The task was to find the biaxial strain in the (001) plane that brought the volume per atom of TiNb2Re (P2/m) to 16.60 Å³, within 0.04 Å³. Calculations were done with PBEsol in the unnamed plane-wave code. The available runs covered -2.4, -1.2, 0, +1.2 and +2.4 % and no other settings.

At 0 %, the first result was 16.19 Å³. The value was too low. Since stretching a crystal usually gives it more volume, the next run used +2.4 %, which gave 16.61 Å³. It was within the tolerance, so the search stopped there. An interpolation between the runs placed exactly 16.60 Å³ at about +2.34 %.